The task is to find the thickness of a film with (001) faces at which YAs (rock salt) has a work function of 4.032 eV, to within 0.020 eV. I use PBE in GPAW 26.7.0 for the runs. Runs are possible at 8.7, 11.7, 14.6 and 17.5 Å, and at no settings outside this list.

The first run, at 11.7 Å, gives 3.962 eV. The value is below the target. With a single run I cannot tell which direction raises it, so I try 8.7 Å next and get 3.744 eV.

That moved away from the target. I turn around and try 17.5 Å, which gives 4.075 eV. The target is between what 11.7 Å and 17.5 Å gave, so I go to 14.6 Å in between and get 4.019 eV. The value is within the tolerance, which completes the search in four runs.